Finding the pressure that gives ZrTaSiGe (Pmmm) a chosen lattice parameter b

Which pressure gives ZrTaSiGe (Pmmm) a lattice parameter b of 4.767 Å, within 0.010 Å? To find out, we calculate the lattice parameter b with PBE in GPAW at several settings. Only the settings 0, 4, 8 and 12 GPa are open to calculation, and no values in between can be tried.

The search opens with a run at 0 GPa, which gives 4.878 Å. So far the value is too high. Physics gives a clear hint here: pressure usually shortens the lattice parameters. Following that hint, we move to 4 GPa and obtain 4.807 Å. A straight line through the last two runs reaches the target at about 6.3 GPa. The nearest setting available is 8 GPa, which gives 4.743 Å. Linear interpolation between 4 GPa and 8 GPa suggests the target of 4.767 Å would be reached at about 6.5 GPa, but that is not one of the available settings. Neither 4 GPa nor 8 GPa lands within the tolerance. The closer one is 8 GPa, which gives 4.743 Å.